Matching a target longitudinal speed of sound within crystals that contain phosphorus

We are looking for a crystal among 13 crystals that contain phosphorus with a longitudinal speed of sound of 5.8 km/s, give or take 0.1 km/s. Each candidate is calculated in turn with SevenNet-0 in SevenNet.

We start from the volume per atom of the candidates, which earlier calculations have already provided.

| candidate | structure | volume per atom (Å³) |
|---|---|---|
| TaNbP2 | Pmm2 | 16.08 |
| Mg2Ge2As3P | C2 | 24.72 |
| GaInP2 | P-4m2 | 23.49 |
| Sr2Pd4BiAsP2 | Amm2 | 21.08 |
| Y3InP4 | Pm-3m | 22.86 |
| Al2SbP | P-4m2 | 24.77 |
| Ca3PF3 | Pm-3m | 21.66 |
| Al2Ga4As3P3 | Cm | 22.20 |
| In6SbAs4P | Cm | 30.07 |
| MnCoAs2P2 | P2/m | 14.42 |
| Ga6SbAsP4 | Cm | 22.42 |
| Al6SbAs4P | Cm | 23.96 |
| Ga4Sb3P | P-43m | 27.42 |

In earlier results for crystals that contain phosphorus, the crystals with a lower longitudinal speed of sound were mostly the ones with a larger volume per atom, so we use the volume per atom to guide the search.

The first candidate, Al6SbAs4P, gives 5.5 km/s. That is too low, so we pick a crystal with a smaller volume per atom next: Y3InP4, whose volume per atom is 22.86 Å³. It gives 5.6 km/s. A linear estimate from the last two results points to a volume per atom of roughly 20.66 Å³. The closest remaining candidate is Sr2Pd4BiAsP2, at 21.08 Å³, which gives 3.6 km/s. Sr2Pd4BiAsP2 does not follow the rule of thumb: its result moved away from the target. So the volume per atom is not everything, and we continue. Since that falls short, we go for a smaller volume per atom. MnCoAs2P2, with a volume per atom of 14.42 Å³, gives 6.0 km/s. From the last two results, a straight line suggests a volume per atom of about 14.97 Å³. Among the remaining crystals, TaNbP2 with 16.08 Å³ is closest. It gives 5.8 km/s. This crystal meets the target of 5.8 km/s within the tolerance, and the search ends.